Target: a volume per atom of 31.713 Å³ for ZrSnSe2S2 (P-4), within 0.060 Å³. Setting varied: biaxial strain in the (110) plane. Each run is calculated with r2SCAN in VASP. The workflow accepts 0, +0.8, +1.6 and +2.4 % as settings and no others.

A first calculation at 0 % gives 31.352 Å³. +1.6 % is chosen next because the value is too low and stretching a crystal usually gives it more volume. The calculation returns 31.889 Å³. A straight line through the last two runs reaches the target at about +1.08 %. The nearest available setting is +0.8 %, which gives 31.608 Å³. Between +0.8 % and +1.6 % the result passes the target of 31.713 Å³, but both values stay outside the tolerance and no further setting is available. The best result is 31.608 Å³, at +0.8 %. A straight line through the two results reaches the target at about +1.10 %.